### Selecting from crystals with the zinc-blende structure by width of the top valence band

The target is a width of the top valence band of 3.41 eV, within 0.20 eV, among 14 crystals with the zinc-blende structure. Each candidate is calculated separately with PBEsol in the unnamed code.

For each candidate, the shortest interatomic distance is known from earlier calculations:

```
candidate	shortest distance (Å)
AlAs	2.457
BeSe	2.221
ZnTe	2.627
CdTe	2.810
GaP	2.355
BP	1.957
CdSe	2.633
CdS	2.522
BaO	2.538
CuI	2.572
AlP	2.369
ScAs	2.615
LuN	2.196
BN	1.561
```

For crystals with the zinc-blende structure, earlier results link a larger shortest interatomic distance to lower values of width of the top valence band in most cases, which guides the choice of candidate.

The first result, for ScAs, is 0.49 eV. That is too low, so a crystal with a smaller shortest interatomic distance comes next: BP, with 1.957 Å. It gives 5.60 eV. A straight line through the last two results puts the target at a shortest interatomic distance of about 2.239 Å. Of the crystals left, BeSe comes nearest (2.221 Å), and it gives 3.37 eV. Being close enough to 3.41 eV, this crystal ends the search.